### Finding a crystal with a chosen formation energy among crystals that contain tungsten

Which of 10 crystals that contain tungsten has a formation energy of -0.2157 eV/atom, within 0.0100 eV/atom? To find out, the formation energy was calculated for one candidate after another with PET-OMat-S in UPET 0.3.1. The volume per atom of each candidate is already known from earlier calculations and is listed in the table below.

```
candidate    structure  volume per atom (Å³)
TaNb2Al2W3          C2                  16.6
Ta3W2C5           R-3m                  10.9
Ta2VW3C6            Cm                  10.7
WSi            WC type                  14.9
CoCu4IrWMo        Amm2                  13.2
TaNbW2Si8         Cmm2                  14.2
TaV4WC6            P-6                   9.8
ZrTa2Nb2WN6        P-6                  11.8
IrRu5WMo          Amm2                  14.3
TaW               Cmme                  17.1
```

In earlier results for crystals that contain tungsten, the volume per atom and the formation energy mostly rise together, with a larger volume per atom going with a higher formation energy, and this guided the choice.

The calculation for IrRu5WMo, the first candidate, gives -0.1494 eV/atom.

Since the result is too high, I moved to CoCu4IrWMo, whose volume per atom is smaller at 13.2 Å³, and this gives 0.2013 eV/atom.

This is further from the target than before, despite the volume per atom of CoCu4IrWMo, so the volume per atom alone cannot guide the search. I carried on nonetheless. Since the result is too high, I moved to TaV4WC6, whose volume per atom is smaller at 9.8 Å³, and this gives -0.2124 eV/atom.

This is within the tolerance, so this crystal is the one that was being looked for.